Which of these 11 crystals of space group I4/mcm comes to a volume per atom of 19.838 Å³, within 0.500 Å³? Each is calculated in turn with r2SCAN using the unnamed plane-wave code. Below, the mean atomic mass is listed for each candidate. These values are already known.

| candidate | mean atomic mass (u) |
|---|---|
| InRuSn4 | 115 |
| TaSb2 | 141 |
| RuSn2 | 113 |
| Hf2Al | 128 |
| Ba3SnO5 | 68 |
| YAlO3 | 33 |
| AlGaO3 | 29 |
| Zr2Fe | 79 |
| GaBiO3 | 65 |
| TiSb2 | 97 |
| Ta2B | 124 |

Previous work on crystals of space group I4/mcm shows that their mean atomic masses and volumes per atom mostly increase together, which guides the selection. The first candidate is GaBiO3, with a volume per atom of 11.511 Å³. The result is below the target. We turn to Ta2B, whose mean atomic mass is higher at 124 u, and obtain 13.585 Å³. Too low. The next candidate should have a higher mean atomic mass, so we take TaSb2 (141 u). Its result is 22.072 Å³. A straight line through the last two results puts the target at a mean atomic mass of about 137 u. Of the remaining candidates, Hf2Al comes nearest, with 128 u, and it gives 20.235 Å³. That settles the search: this crystal is the one wanted.